Which of 9 point defects in crystals that contain tin has a change in volume per atom of -3.7 %, within 0.1 %? To find out, we run optB88-vdW calculations in SIESTA, one candidate per run. Here is the distance to the site's neighbours for every candidate, taken from earlier calculations:

| candidate | crystal structure | defect | mean distance to neighbours (Å) |
|---|---|---|---|
| IrSn2 | fluorite | 12.5% Ge | 2.7119 |
| SnPbO2 | Imma | 25% Al | 1.8787 |
| SnS2 | P6_3mc | 25% Hf | 2.5760 |
| SiGe2Sn | R3m | 14.3% B | 2.2161 |
| CuAg2Sn | P2_1/m | 12.5% Pb, −1.2% biaxial strain in the (001) plane | 3.0955 |
| Sn2Se3S | P2_1/m | 12.5% In | 2.7730 |
| TiSnSe4 | P3m1 | Sb-doped, cell of 24 atoms | 2.8879 |
| Sn4Se3S5 | P3m1 | 8.33% Bi | 2.8867 |
| CuAu2Sn3 | P-3m1 | 5.56% Sb | 2.8702 |

Earlier results for point defects in crystals that contain tin show that those with a larger distance to the site's neighbours mostly have a larger change in volume per atom, so we use that to choose.

The first candidate is CuAu2Sn3 with 5.56% Sb, and it gives 0.3 %. The value is too high. A crystal with a smaller distance to the site's neighbours is taken next, SiGe2Sn with 14.3% B (2.2161 Å), and gives -3.1 %. The result exceeds the target, and the search turns to a smaller distance to the site's neighbours. The choice is SnPbO2 with 25% Al, at 1.8787 Å, which yields -3.7 %. So this is the crystal we were looking for.